The question: which of 11 crystals that contain tungsten has a maximum zone-centre phonon frequency without LO shift of 316 cm⁻¹, within 20 cm⁻¹? The maximum zone-centre phonon frequency without LO shift is calculated with SevenNet-0 in SevenNet 0.13.0, for one candidate at a time. Below is the volume per atom for each candidate. These values come from earlier calculations.

| candidate | volume per atom (Å³) |
|---|---|
| WS3 (ReO3 type) | 25.30 |
| ScCuW2O8 (P2) | 11.93 |
| VWSi2 (Pmc2_1) | 13.79 |
| Ti3WO8 (C222) | 12.25 |
| ZrNbW2C4 (C2/m) | 11.30 |
| NbWSi4 (Cmmm) | 14.43 |
| W2MoSi6 (Immm) | 13.68 |
| WB3 (R-3m) | 9.34 |
| WAs2 (P6_222) | 16.05 |
| Hf2Nb2WN5 (Immm) | 11.17 |
| PtWGe (P-62m) | 15.68 |

For crystals that contain tungsten, earlier results link volume per atom and maximum zone-centre phonon frequency without LO shift. Where the volume per atom is larger, the maximum zone-centre phonon frequency without LO shift is mostly lower. That steers the search.

First up is Ti3WO8, with a result of 672 cm⁻¹. Too high. The next candidate should have a larger volume per atom. We take WAs2 (16.05 Å³), which gives 200 cm⁻¹. Drawing a straight line through the last two results suggests a volume per atom of about 15.12 Å³. Next is PtWGe, which comes nearest with 15.68 Å³. It returns 247 cm⁻¹. That is too low. So we pick a crystal with a smaller volume per atom: VWSi2, whose volume per atom is 13.79 Å³. It gives 431 cm⁻¹. A straight line through the last two results puts the target at a volume per atom of about 14.97 Å³. Of the candidates left, NbWSi4 comes nearest, at 14.43 Å³, and it gave 325 cm⁻¹. This crystal meets the target of 316 cm⁻¹. The search is complete.